It is to be found which of 13 crystals of space group P3m1 reaches a shear modulus of 124 GPa to within 1 GPa. For this, PET-OMAD-S+D3(BJ) calculations in UPET 0.3.1 are run on one candidate at a time. For each candidate, the volume per atom has been determined in earlier calculations. These values are collected in the table below.

<table>
<tr><th>candidate</th><th>volume per atom (Å³)</th></tr>
<tr><td>Bi2TeSe</td><td>29.446</td></tr>
<tr><td>Mg6TeSe3S2</td><td>25.095</td></tr>
<tr><td>AlGa2P3</td><td>19.688</td></tr>
<tr><td>Al2SbAs</td><td>25.094</td></tr>
<tr><td>Mg2ZnCdTe4</td><td>30.946</td></tr>
<tr><td>Zn6TeSe3S2</td><td>21.471</td></tr>
<tr><td>GaInSb2</td><td>30.379</td></tr>
<tr><td>Zn2Cd4Se3S3</td><td>23.719</td></tr>
<tr><td>AlIn2Sb3</td><td>31.537</td></tr>
<tr><td>Ga2InSb3</td><td>29.427</td></tr>
<tr><td>Y2Al3GaN6</td><td>10.202</td></tr>
<tr><td>Cd4SeS3</td><td>24.805</td></tr>
<tr><td>MgZn5Te3S3</td><td>23.261</td></tr>
</table>

In choosing candidates, use is made of earlier results for crystals of space group P3m1, in which a lower shear modulus was mostly found where the volume per atom was larger. A first calculation was made for Zn2Cd4Se3S3, giving 18 GPa. Since the result was too low, Y2Al3GaN6 was chosen next for its smaller volume per atom of 10.202 Å³. A value of 125 GPa was obtained. This crystal is therefore taken to be the one sought, and the search is concluded after two runs.